For LiNbO3 (C2/m), the biaxial strain in the (010) plane is varied until the calculated density equals 3.94 g/cm³ within 0.01 g/cm³. All runs use PBE in Quantum ESPRESSO. Calculations are available only at the settings -2.25, -1.5, -0.75 and 0 %.

The initial run is made at -1.5 % and gives 3.99 g/cm³. It is established that stretching a crystal usually lowers its density. Since the value so far is too high, the search moved to 0 %, where the calculation gave 3.89 g/cm³. From the last two runs, a linear estimate puts the target at roughly -0.75 %. At -0.75 %, the nearest setting available, the result is 3.94 g/cm³. Since this value is within the tolerance of the target value, no further runs are needed.